Among 14 crystals that contain indium, a Debye temperature of 444.5 K, within 20.0 K, is sought. Each candidate is calculated in turn with MACE-MPA-0 in MACE. For each candidate, the mean nearest-neighbour distance from earlier calculations is:

| candidate | structure | mean nearest-neighbour distance (Å) |
|---|---|---|
| AlGa2InSbAs3 | Cm | 2.526 |
| InTe | Pnnm | 2.875 |
| Eu2Al3In | R-3m | 3.075 |
| Sc5In2N7 | C2/m | 2.240 |
| In3Ag5O4 | C2/m | 2.161 |
| AlIn3P3N | P3m1 | 2.354 |
| Ga3InN4 | Cm | 1.982 |
| Al3In2As5 | Imm2 | 2.503 |
| YScIn2O6 | R3 | 2.139 |
| InBP2 | R3m | 2.135 |
| AlGa2InSb3P | Pm | 2.556 |
| ScInBi2O6 | R3 | 2.153 |
| InCoSn2 | P-6m2 | 2.676 |
| AlInCdO4 | Imma | 2.024 |

The choice is guided by earlier results for crystals that contain indium: a larger mean nearest-neighbour distance usually comes with a lower Debye temperature. AlGa2InSbAs3 is calculated first and gives 259.3 K. The result lies below the target, so InBP2 is tried next, as its mean nearest-neighbour distance is smaller (2.135 Å). It gives 292.1 K. The value falls short of the target, so the next candidate has a smaller mean nearest-neighbour distance. Ga3InN4, at 1.982 Å, gives 520.8 K. The last two results, joined by a straight line, suggest a mean nearest-neighbour distance of about 2.033 Å. The nearest candidate still available is AlInCdO4 at 2.024 Å. It gives 438.8 K. After four runs, AlInCdO4 meets the target with 438.8 K.